Target: a strain normal to the plane of 1.306 % ± 0.200 % for BeNi (CsCl type). Runs with PET-MAD-S 1.6 in UPET 0.3.1 vary the biaxial strain in the (001) plane until the target is met. Runs are possible only at -1.6, -0.8, +0.8 and +1.6 %.

The first run, at +1.6 %, gives -1.253 %. The value so far is too low. Since a crystal that is stretched in a plane usually gets thinner across it, the next run uses -0.8 %. It gives 0.815 %.

The last two runs, joined by a straight line, point to about -1.37 %. The next run, at -1.6 %, the nearest available setting, gives 1.741 %. The target, 1.306 %, falls between two neighbouring settings, -1.6 % and -0.8 %. Neither result lies within the tolerance, so no setting fits. -1.6 % comes nearest with 1.741 %. By linear interpolation, the target corresponds to about -1.22 %.